**Finding the pressure that gives CaCl2 (rutile) the effective hole mass I want**

To find the pressure at which CaCl2 (rutile) has an effective hole mass of 2.002 mₑ (within 0.020 mₑ), I ran a series of PBEsol calculations with GPAW. The crystal structures were relaxed beforehand with r2SCAN. The choice is restricted to 0, 1.5, 3 and 6 GPa, since those are the only settings at which runs can be made.

The first run, at 3 GPa, gives 1.921 mₑ.
That is lower than wanted. To find out in which direction to move, a second run was done at 0 GPa, with the result 2.107 mₑ.
Following a linear estimate based on the last two runs, the target lies near 1.7 GPa. The nearest available choice, 1.5 GPa, gives 1.999 mₑ.
That meets the target within the tolerance, so we can stop here.